## Finding the strain along [100] under uniaxial stress that gives TaWSi4 (C2/m) a chosen transverse strain

This search looks for the strain along [100] under uniaxial stress at which the transverse strain of TaWSi4 (C2/m) equals 0.61 %, to within 0.06 %. All runs are done with PBE in VASP. Only -3, -1.5, +1.5 and +3 % are possible as settings for the runs.

Starting at +3 %, the calculation gives -0.54 %. So far the result is too low. It is known that a crystal that is stretched in one direction usually shrinks across it. This points to +1.5 % as the next setting, which gives -0.28 %. A linear estimate from the last two runs points to about -3.6 %. The closest setting on offer is -3 %. It gives 0.61 %. This result is close enough to the target, so no further run is needed.